### Search among point defects in crystals that contain phosphorus for a specified change in volume per atom

This section describes a search among 11 point defects in crystals that contain phosphorus for a change in volume per atom of 2.4 % (tolerance 0.2 %). Candidates were calculated sequentially with PBE in VASP. For reference, the values of distance to the site's neighbours obtained in earlier calculations are summarised below for all candidates.

| candidate | crystal structure | defect | mean distance to neighbours (Å) |
|---|---|---|---|
| B4P3N | P-43m | Se-doped, cell of 32 atoms | 2.07 |
| Al3As2P | I-4m2 | Be-doped, cell of 30 atoms | 2.29 |
| Ga7As2P5 | R3m | Si-doped, cell of 42 atoms | 2.40 |
| AlGa3As3P | Amm2 | 16.7% Cd | 2.57 |
| LiPSe2 | Cc | I-doped, +2.4% biaxial strain in the (100) plane, cell of 32 atoms | 2.93 |
| AlInAsP | Pmm2 | 25% S, −1.5% biaxial strain in the (001) plane | 2.56 |
| Al4GaP5 | I-4 | 20% Se | 2.54 |
| In3AsPN | P3m1 | S-doped, cell of 24 atoms | 2.74 |
| GaIn5SbP5 | P3m1 | 20% Se | 2.77 |
| Al2B3P5 | R3m | Zn-doped, cell of 30 atoms | 2.28 |
| Al2Ga3As3P2 | Imm2 | 16.7% Fe | 2.36 |

For point defects in crystals that contain phosphorus, earlier calculations indicate that the change in volume per atom is mostly larger where the distance to the site's neighbours is larger. This relation informed the order in which candidates were examined.

The calculation for Be-doped Al3As2P, the first candidate, gives -1.8 %.

Since the result is too low, a candidate with a larger distance to the site's neighbours was selected, namely GaIn5SbP5 with 20% Se (2.77 Å), which gives 5.2 %.

Joining the last two points by a straight line suggests a distance to the site's neighbours of roughly 2.58 Å. We therefore calculated AlGa3As3P with 16.7% Cd (2.57 Å), the closest of those left, obtaining 2.5 %.

This crystal is therefore the one sought, and the search ends here.